The aim is to find the pressure at which the lattice parameter c of AlH3 (R-3c) reaches 11.57 Å, within 0.03 Å. Calculations with r2SCAN in GPAW 26.7.0 are used. Results can be obtained for 0, 5, 10, 15 and 20 GPa, but not for intermediate or other settings.

The first run, at 0 GPa, gives 11.77 Å. The result so far is too high. The search continues on the side indicated by the fact that pressure usually shortens the lattice parameters, with 5 GPa giving 11.57 Å. The result is within tolerance, which ends the search after two runs.